This search looks for the pressure that brings the volume per atom of ZnAl2GeO6 (P-6m2) to 9.818 Å³, within 0.010 Å³, using LDA in CP2K 2026.2. Calculations are available at 0, 1.5, 3 and 4.5 GPa and at no other settings.

First run at 0 GPa gives 10.024 Å³.

Pressure lowers the volume per atom. With the current value too high, that points to 3 GPa, which gives 9.815 Å³.

This is within the tolerance, so the search ends.

Exactly 9.818 Å³ would need about 2.96 GPa, interpolated between the runs.